### Search for the strain along [001] under uniaxial stress that gives Mn3W3B4 (Amm2) the wanted volume per atom

For Mn3W3B4 (Amm2), the strain along [001] under uniaxial stress was sought at which the calculated volume per atom equals 10.054 Å³ within 0.007 Å³. All runs used MACE-MPA-0 in MACE 0.3.16. Only the settings 0, +1, +2 and +3 % were accessible in the calculations.

Starting at 0 %, the calculation yields 10.016 Å³.

Given that stretching a crystal usually gives it more volume, and that the value so far is too low, the next setting is +1 %. It gives 10.059 Å³.

The result meets the target of 10.054 Å³ within the tolerance, which ends the search.